# A search over strain along [110] under uniaxial stress for a given volume per atom in AlInP2 (P-4m2)

The question is at which strain along [110] under uniaxial stress the volume per atom of AlInP2 (P-4m2) reaches 22.79 Å³, to within 0.01 Å³. We answer it by calculation with MS2 in VASP 6.6.1. The calculations are limited to a fixed set of settings, namely -1, -0.5, 0, +0.5 and +1 %, and no values in between are available.

We begin at 0 % and obtain 22.86 Å³. The value so far is too high. Since stretching a crystal usually gives it more volume, the next setting should lie on the side this indicates, and so we take -1 %, which gives 22.79 Å³. That meets the tolerance, and we can stop after two runs.